Question: at what share of Se replaced by Te does the electron affinity of Sb2Se3 (single layer) reach 4.44 eV, within 0.02 eV? I answered this with PBEsol calculations in GPAW. Only 0, 33.3, 66.7 and 100 % can be run, and nothing in between.

I began at 100 % and got 4.11 eV. Result of the first run is too low, and it was taken at the outermost setting. The search therefore continues on the only side left, with 66.7 %, giving 4.14 eV.

That step went the right way but not far enough, so next is 33.3 %: 4.36 eV. Not far enough yet, so further along at 0 %. Result: 4.44 eV. The target was 4.44 eV, and this result is within the tolerance, which ends the search.